## Candidates with a given minimum optical phonon frequency from crystals of space group R3c

Among 8 crystals of space group R3c, one with a minimum optical phonon frequency within 4.00 cm⁻¹ of 51.78 cm⁻¹ is sought. Calculations with SevenNet-l3i5 in SevenNet 0.13.0 are run for one candidate at a time. From earlier calculations, the candidates have the following values of the volume per atom.

```
candidate,volume per atom (Å³)
ScAlO3,10.05
ZrNiO3,11.72
TiIrO3,10.76
NiSnO3,11.41
LiNbS3,19.65
MnSnO3,12.33
ScInO3,12.60
Au3AsSe3,24.72
```

Guided by earlier results for crystals of space group R3c, the search assumes that a larger volume per atom mostly means a lower minimum optical phonon frequency. For ZrNiO3, the first candidate, the result is 145.76 cm⁻¹. Too high. The search turns to LiNbS3, whose volume per atom of 19.65 Å³ is larger, and finds 54.35 cm⁻¹. This crystal is the one that was looked for, found after two runs.